This section traces a search for the pressure at which the lattice parameter a of SiSn (wurtzite) equals 4.1935 Å, within 0.0040 Å, based on GFN1-xTB calculations performed in tblite 0.8.0. No settings other than 0, 1, 2 and 4 GPa were considered in the runs.

A first calculation at 1 GPa gives a value of 4.2168 Å. The current value is too high, and the physics offers a clear guide here: pressure usually shortens the lattice parameters. Following this, the search turns to 2 GPa, where the value is 4.1959 Å. With the result now inside the tolerance, the search ends. It required two runs in all.